## Sheets that contain indium screened by energy above the bulk

Out of 8 sheets that contain indium, one with an energy above the bulk of 0.33 J/m² is sought, within 0.01 J/m². Each candidate is calculated in turn with SevenNet-0+D3(BJ) in SevenNet 0.13.0. Known values of the mean nearest-neighbour distance, from earlier calculations, are listed for each candidate below.

| candidate | form | mean nearest-neighbour distance (Å) |
|---|---|---|
| GaIn3TeSe3 | 2 layers | 2.61 |
| InSb3Te5Se | 2 layers | 2.96 |
| GaInTeSe | single layer | 2.63 |
| GaInTe2 | 2 layers | 2.70 |
| GaInSe2 | 3 layers | 2.57 |
| GaIn3Se2S2 | 2 layers | 2.50 |
| In3Se2S | 2 layers | 2.60 |
| NbInP2Br2 | 2 layers | 2.53 |

Previous results for sheets that contain indium suggest a link: a larger mean nearest-neighbour distance mostly comes with a higher energy above the bulk. The choice of candidates follows this.

1. For a start, InSb3Te5Se is taken. Its energy above the bulk is 0.42 J/m².
2. Since the value is too high, GaInTe2 is chosen next for its smaller mean nearest-neighbour distance, 2.70 Å. It gives 0.32 J/m².

The result meets the target value 0.33 J/m². This crystal is the one sought, found after two runs.